# The biaxial strain in its plane at which ReMoS4 (single layer) reaches the target film height

The aim is to find the biaxial strain in its plane at which ReMoS4 (single layer) has a film height of 3.068 Å, to within 0.010 Å. Each run uses PBEsol in GPAW. Runs can be performed at 0, +1.5, +3 and +4.5 % and at no other settings.

Run one is made at 0 % and gives 3.295 Å. A value too high at the extreme setting leaves settings on one side only. Of these, +3 % comes next. Its result is 3.156 Å. A linear estimate from the last two results puts the target near +4.9 %. The closest setting available, +4.5 %, gives 3.063 Å. With the target at 3.068 Å, the result falls within the tolerance. The search therefore stops.